This memo describes a search for the strain along [001] under uniaxial stress at which Bi2SO2 (Pnnm) has a volume per atom of 17.973 Å³, within 0.008 Å³. Each run is a calculation with PET-MAD-S 1.6 in UPET 0.3.1. Calculations can be run only at the following settings: -0.5, 0, +0.5 and +1 %.

The search begins at 0 %. The result is 17.918 Å³. The value so far is too low. Since stretching a crystal usually gives it more volume, the next run moves to +1 %, which gives 18.026 Å³.

A linear estimate from the last two runs puts the target at about +0.51 %. We run the nearest available setting, +0.5 %, and get 17.977 Å³. The value falls within the tolerance of the target, which completes the search in three runs.